One by one, 16 crystals that contain lead are calculated with LDA in FLEUR, with the goal of finding a minimum direct gap of 0.76 eV within 0.09 eV. Before these calculations, the crystal structures had been relaxed with PBE.

The following table gives the mean atomic mass, already available for all candidates.

| candidate | structure | mean atomic mass (u) |
|---|---|---|
| PbSb2O6 | P-31m | 60.7 |
| Pb3SeS2 | P3m1 | 127.4 |
| SnPb2Te2Se | P-3m1 | 144.5 |
| CsPbI3 | cubic perovskite | 144.2 |
| SnPbO3 | Amm2 | 74.8 |
| MgPb2Te2Se | P-3m1 | 128.8 |
| BaHf2PbO6 | P4/mmm | 79.8 |
| PbZrO3 | P4mm | 69.3 |
| CaPb2Cl6 | I4/mmm | 74.1 |
| PbTe | zinc blende | 167.4 |
| PbTiO3 | P4mm | 60.6 |
| BaPbAsBr | Pmm2 | 124.8 |
| ScTaPb2O6 | Amm2 | 73.6 |
| ScNbPb2O6 | Amm2 | 64.8 |
| ZnPbTe2 | P6_3mc | 131.9 |
| MgSn2PbO6 | R3 | 56.5 |

Within crystals that contain lead, earlier results link a higher mean atomic mass to a smaller minimum direct gap in most cases, which offers a guide for the search.

The first candidate is Pb3SeS2, and its minimum direct gap comes out as 1.19 eV. This is too high, so a crystal with a higher mean atomic mass is chosen next: SnPb2Te2Se, with a mean atomic mass of 144.5 u. It gives 0.36 eV. A straight line through the last two results puts the target at a mean atomic mass of about 136.3 u. Among the remaining candidates, ZnPbTe2 comes nearest, at 131.9 u, and it gives 0.82 eV. With 0.82 eV, ZnPbTe2 meets the target of 0.76 eV, and the search ends after three runs.